### Tuning the band gap of Ba2TiSnO6 (P4/mmm) by strain along [001] under uniaxial stress

At what strain along [001] under uniaxial stress would the band gap of Ba2TiSnO6 (P4/mmm) reach 1.77 eV, within 0.01 eV? Calculations with PBEsol in CP2K 2026.2 were used to find out. The calculations started from structures that had already been relaxed with r2SCAN. Only a fixed set of settings was available for the simulations: -0.75, 0, +0.75 and +1.5 %.

The search began at 0 %, which gave 1.79 eV. The first value was too high. Without knowing which way to move, we ran a second calculation at −0.75 %, which gave 1.80 eV. Drawing a straight line through the two latest results suggested about +1.50 %. The nearest setting, +1.5 %, gave 1.72 eV. The results at 0 % and +1.5 % fell on either side of the target, so the search moved to +0.75 %, which gave 1.77 eV. This matched 1.77 eV closely enough, and the search was complete.